Screening crystals that contain gallium for a target band gap

Among 14 crystals that contain gallium, one with a band gap of 1.780 eV ± 0.100 eV is sought. Each candidate is calculated in turn, using HSE06 in the unnamed code. Structures: relaxed with r2SCAN prior to these calculations.

For each candidate the mean atomic mass is known in advance:

| candidate | structure | mean atomic mass (u) |
|---|---|---|
| AlGa2Sb2As | Imm2 | 81 |
| LuAl2GaO6 | P4/mmm | 39 |
| MgGa2SiN4 | I-42m | 31 |
| SrTiGa2O6 | P4/mmm | 37 |
| GaCuSiO4 | Cc | 32 |
| AlGa3Sb4 | Amm2 | 90 |
| AlGa2In2Sb5 | R3m | 100 |
| Ga2CuAgTe3Se | Pc | 97 |
| GaB5P6 | P31m | 26 |
| ScGaCu2O4 | P-3m1 | 38 |
| HfZn3AlGa2 | C2/m | 77 |
| GaSe | rock salt | 74 |
| Sc2GaAg | P4/mmm | 67 |
| AlGa3InAs5 | R3m | 73 |

Among crystals that contain gallium, a higher mean atomic mass mostly goes with a smaller band gap, according to earlier results. The search uses this. The search begins with AlGa2Sb2As, which gives 1.293 eV. The value is too low. AlGa3InAs5, with a lower mean atomic mass of 73 u, comes next and gives 0.921 eV. Against the rule of thumb, AlGa3InAs5 lies further from the target. So mean atomic mass does not decide alone. The search goes on. Since the value is too low, I choose a crystal with a lower mean atomic mass, namely Sc2GaAg at 67 u. Its result is 0.000 eV. For Sc2GaAg the result moved the wrong way. This shows that mean atomic mass alone does not determine the outcome. The search continues. Since the result falls short of the target, the next candidate has a lower mean atomic mass. I took GaB5P6 (26 u) and obtained 1.701 eV. This crystal is the one sought. Search complete.